**Screening crystals that contain aluminium for a target formation energy**

Question: which of 16 crystals that contain aluminium has a formation energy of −0.88 eV/atom, within 0.08 eV/atom? The formation energy is calculated for one candidate at a time with r2SCAN in VASP. Mean nearest-neighbour distance of each candidate, from earlier calculations:

```
candidate     structure  mean nearest-neighbour distance (Å)
Al7Co3Ni2Pt2       P2/m                               2.4929
Al4CoPd4             Cm                               2.5075
LiAlSe2             R3m                               2.3575
Al4TeSeO4          Cmmm                               2.1464
Al2Ga3InAs6          Cm                               2.4636
Nb2Al3C4       P6_3/mmc                               2.0556
Nb3Al8             C2/m                               2.7091
Mg3AlSi8           R-3m                               2.5073
VMnAlB2            C2/m                               2.0150
ScAl2InN4          P2/m                               2.1121
Al3GaSb2AsP          Pm                               2.4733
AlGaIn2As2P2       Cmm2                               2.4546
LuYScAlO6            R3                               2.0180
Al2GaInS6            R3                               2.4052
AlTlAsP            P3m1                               2.4937
Al5GeSn2           P3m1                               2.6981
```

Earlier results for crystals that contain aluminium show that a larger mean nearest-neighbour distance mostly goes with a higher formation energy. This guides the choice of the next candidate.

1. First candidate: Al7Co3Ni2Pt2, with a formation energy of −0.74 eV/atom.
2. The result is too high. The next candidate is AlGaIn2As2P2, with a smaller mean nearest-neighbour distance of 2.4546 Å. It gives −0.46 eV/atom.
3. The result for AlGaIn2As2P2 moved away from the target, against the rule of thumb. The mean nearest-neighbour distance is not all that counts. Since the value is above the target, LiAlSe2 follows, with its smaller mean nearest-neighbour distance of 2.3575 Å. It gives −1.14 eV/atom.
4. Linear estimate from the last two results: mean nearest-neighbour distance about 2.3946 Å. Closest remaining candidate Al2GaInS6 (2.4052 Å) gives −0.93 eV/atom.

This crystal is the one sought. Search complete.